Searching over the pressure for a target band gap in SiGe (zinc blende)

The task is to find the pressure at which SiGe (zinc blende) has a band gap of 1.106 eV, within 0.005 eV. The calculations are carried out with HSE06 in VASP 6.6.1. The crystal structures had been relaxed with r2SCAN before these calculations were carried out. Calculations are possible at 0, 1.5, 3, 4.5 and 6 GPa, but not at any setting in between.

The first run, at 4.5 GPa, gives 1.057 eV. This lies below the target, and one point alone does not tell us which way to move. At 3 GPa we obtain 1.083 eV.

From a straight line through the two most recent points, the target lies near 1.7 GPa. At 1.5 GPa, the nearest available setting, the result is 1.108 eV. The target of 1.106 eV is met within the tolerance, and the search ends here.